We look for the strain along [001] under uniaxial stress at which ZrO2 (P2_1/c) has a transverse strain of 0.349 %. A deviation of up to 0.040 % is accepted. Each run is an LDA calculation with VASP. Runs are only possible at -2, -1, +1 and +2 %.

Run 1 is at -1 % and gives 0.177 %. The search stands at a value that is too low. It is known that a crystal that is stretched in one direction usually shrinks across it. Following that, the next setting is -2 %. It gives 0.341 %. This matches 0.349 % within the tolerance. No further runs are needed.